A target change in volume per atom among point defects in crystals that contain arsenic

I wanted one of 9 point defects in crystals that contain arsenic with a change in volume per atom of 2.44 %, within 0.09 %. The candidates were calculated one by one with PET-OMat-S+D3(BJ) in UPET 0.3.1.

These are the distance to the site's neighbours values from earlier calculations, one per candidate:

| candidate | crystal structure | defect | mean distance to neighbours (Å) |
|---|---|---|---|
| AlGaSbAs | Pmm2 | 25% Ti, −3% biaxial strain in the (001) plane | 2.568 |
| In2SbAs | P-4m2 | 25% Sn | 2.706 |
| Al4SbAs2P | Pm | Te-doped, cell of 32 atoms | 2.684 |
| GaAlAs2 | P3m1 | Pb-doped, cell of 48 atoms | 2.705 |
| GaAs | zinc blende | Si-doped, cell of 32 atoms | 2.400 |
| AlGa2SbAs2 | Cm | Bi-doped, cell of 36 atoms | 2.692 |
| Ga5BAs6 | P3m1 | Ge-doped, cell of 48 atoms | 2.438 |
| AlAs | Imm2 | Zn-doped, −1.5% biaxial strain in the (110) plane, cell of 32 atoms | 2.431 |
| AlGa5As3P3 | Cm | Si-doped, cell of 36 atoms | 2.355 |

Among point defects in crystals that contain arsenic, the earlier data show distance to the site's neighbours and change in volume per atom mostly rising together: a larger distance to the site's neighbours usually means a larger change in volume per atom. The choice of candidates follows that.

1. The first candidate is Bi-doped AlGa2SbAs2, and its change in volume per atom comes out at 0.57 %.
2. Too low means going to a larger distance to the site's neighbours. For In2SbAs with 25% Sn (distance to the site's neighbours 2.706 Å) the result is 2.45 %.

In2SbAs with 25% Sn meets the target with 2.45 %, against 2.44 %, after two runs.